### Screening crystals that contain magnesium for a prescribed elastic constant C11

Among 10 crystals that contain magnesium, we look for one with an elastic constant C11 of 38.9 GPa within 3.0 GPa. The elastic constant C11 is calculated for one candidate at a time with optB88-vdW in SIESTA 5.4.2.

The mean nearest-neighbour distance of each candidate is known from earlier calculations. The values are listed below.

| candidate | structure | mean nearest-neighbour distance (Å) |
|---|---|---|
| Mg5TeSe2S2 | I-4m2 | 2.571 |
| LiMgBi | P4/nmm | 2.931 |
| Mg2Si | antifluorite | 2.766 |
| Mg2InAgSe4 | I-42m | 2.612 |
| LiMg | CsCl type | 2.971 |
| Mg4SiSnO8 | F-43m | 1.902 |
| Mg2Ge | antifluorite | 2.781 |
| MgAg | CsCl type | 2.877 |
| LiMgAgSn | F-43m | 2.926 |
| K2MgI4 | I4/mmm | 3.026 |

Among crystals that contain magnesium, a larger mean nearest-neighbour distance mostly goes with a lower elastic constant C11. This is known from earlier results. We use it to choose the next candidate.

The search starts with Mg4SiSnO8, which gives 233.7 GPa. The value lies above the target. The next choice is LiMg, with a larger mean nearest-neighbour distance of 2.971 Å. It gives 40.2 GPa. The result agrees with the target of 38.9 GPa within the tolerance. This crystal is the one looked for.